We searched for the pressure at which ZnAl2P2I2 (R3m) had a lattice parameter a of 3.9434 Å, allowing a deviation of 0.0060 Å. All runs used rVV10 in the unnamed plane-wave code. We could only run calculations at 0, 1, 2, 3 and 4 GPa, so we limited the search to these settings.

Our first run was at 0 GPa. It gave 3.9696 Å.

We were too high at this stage. Since pressure usually shortens the lattice parameters, we moved to 1 GPa, on the side that should correct this. That run gave 3.9405 Å.

This was within the tolerance, so the search stopped here.